Question: which strain along [11-20] under uniaxial stress brings the uniaxial stress of TiCr3Al2C2 (P3m1) to 3.3 GPa, within 0.8 GPa? Method: PBEsol in Quantum ESPRESSO. The choice of setting is limited to -2.4, -1.2, +1.2 and +2.4 %.

The search starts at -2.4 %. The result there is -8.3 GPa. The value so far is too low. It is known that more stretching needs more tensile stress. The next setting is therefore -1.2 %. It gives -4.0 GPa. A straight line through the last two runs reaches the target at about +0.8 %. The nearest available setting is +1.2 %. It gives 3.7 GPa. This lies close enough to the target of 3.3 GPa. The search stops after three runs.